Calculations with PBEsol, run in Quantum ESPRESSO, are used to find the pressure at which Ru (hcp) has a lattice parameter c of 4.213 Å to within 0.003 Å. No settings other than 0, 4, 8, 12 and 16 GPa are available for calculation.

The first run, at 0 GPa, gives 4.241 Å. 8 GPa is chosen next because the value is too high and pressure usually shortens the lattice parameters. It gives 4.213 Å. This is within the tolerance, so the search ends.